## Picking a crystal by Debye temperature among crystals that contain tellurium

Using VASP 6.6.1 with PBEsol, candidates from 9 crystals that contain tellurium are calculated one by one until the Debye temperature matches 278 K within 5 K.

Each candidate's mean atomic mass is given below. It does not need to be calculated:

| candidate | structure | mean atomic mass (u) |
|---|---|---|
| Sn4Te3Se | Pm-3m | 117.08 |
| Zn3TeSe2 | I-4m2 | 80.28 |
| Hg3TeS2 | P3m1 | 132.25 |
| Al2TeS2 | I4_1md | 49.14 |
| SrSn3Te4 | Pm-3m | 119.27 |
| ZnCd2HgTe4 | P-4m2 | 125.15 |
| Be3CdTe4 | P-43m | 81.23 |
| Zn3TeSeS | P3m1 | 72.46 |
| Ag2HgSiTe3S | Cm | 107.41 |

For crystals that contain tellurium, the mean atomic mass and the Debye temperature mostly move in opposite directions in earlier results, with a higher mean atomic mass going with a lower Debye temperature. The choice below follows this.

The search begins with Sn4Te3Se, whose Debye temperature is 224 K.

Since the result is too low, we pick a crystal with a lower mean atomic mass, namely Be3CdTe4 (81.23 u), and get 259 K.

The result is too low, so the search moves to a lower mean atomic mass. For Zn3TeSeS, with 72.46 u, the value is 270 K.

Too low. A lower mean atomic mass is needed, so Al2TeS2 (49.14 u) is next, giving 279 K.

Since the result lies within the tolerance, the search is over and this crystal is the one sought.